The runs below search 10 crystals of three elements for one with a minimum direct gap of 2.64 eV, within 0.06 eV. Candidates are taken in turn, and each is calculated with r2SCAN+rVV10 in VASP 6.6.1.

Before any calculation of the target property, the mean atomic mass of every candidate was already available, as listed below.

| candidate | structure | mean atomic mass (u) |
|---|---|---|
| CdTiO3 | Pna2_1 | 41.7 |
| MoSeS | R3m | 69.0 |
| LuHS | P4/nmm | 69.3 |
| Hf3TiO8 | Pm-3m | 59.3 |
| Al2TeSe | P3m1 | 65.1 |
| AlSiSe | R-3m | 44.7 |
| HfSnO3 | cubic perovskite | 69.0 |
| WMo3S8 | Pmm2 | 60.7 |
| Ag2ClF | P4/mmm | 67.5 |
| W4Se5S3 | P3m1 | 102.2 |

Earlier results for crystals of three elements show that those with a higher mean atomic mass mostly have a smaller minimum direct gap, and this guided the choice of candidates.

The first candidate is MoSeS, which gives 1.68 eV. To bring the value up, the search turns to AlSiSe, which has a lower mean atomic mass of 44.7 u. Its result is 2.06 eV. Being below the target, this calls for a lower mean atomic mass. The next candidate is therefore CdTiO3, whose mean atomic mass of 41.7 u leads to 2.66 eV. At 2.66 eV, the result for CdTiO3 is close enough to 2.64 eV, and the search stops after three runs.